The task is to find the pressure at which K2BrCl (P4/mmm) has a maximum zone-centre phonon frequency without LO shift of 167.2 cm⁻¹, within 4.0 cm⁻¹. The calculations use PBE in Quantum ESPRESSO. Results can be obtained at 0, 1.5, 3 and 4.5 GPa only.

At 0 GPa, the first calculation gives 130.8 cm⁻¹. The first run used an end setting. Its result is too low. So the remaining candidates all lie on one side. The run at 3 GPa comes next. It yields 175.6 cm⁻¹. The target lies between the results at 0 GPa and 3 GPa. So the next run is at 1.5 GPa, between them. It gives 155.6 cm⁻¹. The target 167.2 cm⁻¹ is bracketed by two neighbouring settings, 1.5 GPa and 3 GPa. Both results lie outside the tolerance. So no setting is found. The closest is 3 GPa, which gives 175.6 cm⁻¹. Linear interpolation suggests about 2.4 GPa.